Which of these 16 crystals of space group Pm reaches a Debye temperature of 723 K, within 20 K? We find out by running PBEsol in the unnamed code on one candidate after another.

From earlier calculations we already know the volume per atom of each candidate:

```json
[
  {"candidate": "Al2GaB5N8", "volume per atom (Å³)": 7.7},
  {"candidate": "Al2AsP", "volume per atom (Å³)": 21.6},
  {"candidate": "YSc4InN6", "volume per atom (Å³)": 11.9},
  {"candidate": "ZrSi7C8", "volume per atom (Å³)": 11.0},
  {"candidate": "Ga6SbAs2P3", "volume per atom (Å³)": 22.2},
  {"candidate": "Si7Sn", "volume per atom (Å³)": 21.5},
  {"candidate": "Si7Pb", "volume per atom (Å³)": 21.9},
  {"candidate": "Mg2ZnCdTe4", "volume per atom (Å³)": 32.1},
  {"candidate": "AlGa5As3P3", "volume per atom (Å³)": 21.4},
  {"candidate": "Si7Ge", "volume per atom (Å³)": 20.3},
  {"candidate": "Si5SnN8", "volume per atom (Å³)": 11.3},
  {"candidate": "TaSbO5", "volume per atom (Å³)": 13.7},
  {"candidate": "Ga6Sb2AsP3", "volume per atom (Å³)": 23.1},
  {"candidate": "InCuSeS", "volume per atom (Å³)": 22.4},
  {"candidate": "ScIn3N4", "volume per atom (Å³)": 15.1},
  {"candidate": "HfSi4GeN8", "volume per atom (Å³)": 11.7}
]
```

The choice is guided by earlier results for crystals of space group Pm, in which those with a larger volume per atom mostly have a lower Debye temperature.

We begin with AlGa5As3P3, which gives 385 K. The value is too low. Going to a smaller volume per atom, the next candidate is HfSi4GeN8 at 11.7 Å³, giving 425 K. Below the target, so we choose ZrSi7C8, whose volume per atom of 11.0 Å³ is smaller, and obtain 850 K. That is too high, so next we take a crystal with a larger volume per atom: Si5SnN8, whose volume per atom is 11.3 Å³. It gives 703 K. This crystal meets the target, and we stop after four runs.